Matching a wanted basal-plane product of resistivity and mean free path within crystals of two elements: a computational search

Which of 13 crystals of two elements has a basal-plane product of resistivity and mean free path of 26.5 ×10⁻¹⁶ Ω m², within 0.6 ×10⁻¹⁶ Ω m²? We calculate the basal-plane product of resistivity and mean free path one candidate at a time with PBE+D3(BJ) in GPAW 26.7.0. For each candidate, the volume per atom is already known from earlier calculations:

```
candidate  structure  volume per atom (Å³)
NbS2       CdI2 type                 18.22
TaSe2      CdI2 type                 20.98
NbSe2           R-3m                 21.18
NbS2             R3m                 18.46
NbTe2            R3m                 25.03
TiTe2      CdI2 type                 24.95
BiI2          I4/mmm                 33.68
FeS           P4/nmm                 15.58
PtSe2      CdI2 type                 19.73
VSe2       CdI2 type                 18.80
LaI2          I4/mmm                 34.89
TaS2             R3m                 18.70
NiTe2      CdI2 type                 21.58
```

We are guided by a trend from earlier results for crystals of two elements: a larger volume per atom mostly comes with a larger basal-plane product of resistivity and mean free path.

1. TaSe2 comes first, and its basal-plane product of resistivity and mean free path is 11.2 ×10⁻¹⁶ Ω m².
2. The value is too low, and LaI2, having a larger volume per atom of 34.89 Å³, is therefore examined. It gives 26.1 ×10⁻¹⁶ Ω m².

That matches the target of 26.5 ×10⁻¹⁶ Ω m², so this is the crystal sought.